The task is to set the pressure so that the electron mean free path at 300 K of AlIr (CsCl type) is 118 nm, give or take 1 nm. We use PBEsol calculations in the unnamed code. The runs are limited to 0, 2, 4, 6 and 8 GPa.

We start at 0 GPa. The result is 111 nm. The search started at one end of the range, and the result was too low. That leaves only the settings on one side. I chose 4 GPa for the next run. The result was 118 nm. This is within the tolerance of the target, so the search ends.